We want the strain along [11-20] under uniaxial stress that brings the volume per atom of Fe (hcp) to 9.954 Å³, give or take 0.020 Å³. Calculations with PET-OMAD-S, run in UPET, are used to find it. The set-up allows -3, -1.5, 0, +1.5 and +3 % only, so any answer has to come from one of these.

We begin at 0 %, which gives 9.813 Å³.

Because stretching a crystal usually gives it more volume, and the current value is too low, +3 % is the setting to try next. It gives 9.966 Å³.

With 9.966 Å³ at +3 %, the target of 9.954 Å³ is met, and the search ends after two runs.

If one interpolates between the runs, the setting for exactly 9.954 Å³ comes out near +2.76 %.